### Li4AgBr5 (I4/mmm): finding the pressure that gives the wanted density

The question is at which pressure the density of Li4AgBr5 (I4/mmm) reaches 4.299 g/cm³, within 0.020 g/cm³. I answered it with calculations using PET-MAD-S 1.6 in UPET 0.3.1. Runs were only possible at 0, 0.5, 1 and 2 GPa, so the answer is limited to those points.

First try: 1 GPa, which gives 4.234 g/cm³.

So far the result is too low, and pressure raises the density. That points to 2 GPa, and running it gave 4.346 g/cm³.

The search ends without a match. Results for 1 GPa and 2 GPa bracket 4.299 g/cm³, yet both miss the tolerance. Of the two, 2 GPa is closer (4.346 g/cm³). A linear estimate puts the target at about 1.58 GPa.